Tuning the volume per atom of Si4Ge5Sn (Cm) by strain along [001] under uniaxial stress

The aim is to find the strain along [001] under uniaxial stress at which Si4Ge5Sn (Cm) has a volume per atom of 22.57 Å³ to within 0.02 Å³. Each run is a PET-OMAD-S calculation in UPET. The accessible settings are limited to 0, +0.8, +1.6 and +2.4 %.

The first run, at 0 %, gives 22.46 Å³. The search moves to +1.6 %, because the value is too low and stretching a crystal usually gives it more volume. The result there is 22.68 Å³.

By a linear estimate, the target lies at about +0.80 %. The next run uses +0.8 %, the nearest available, and gives 22.57 Å³. With the result this close to 22.57 Å³, within the tolerance, no further runs are needed. The search took three runs.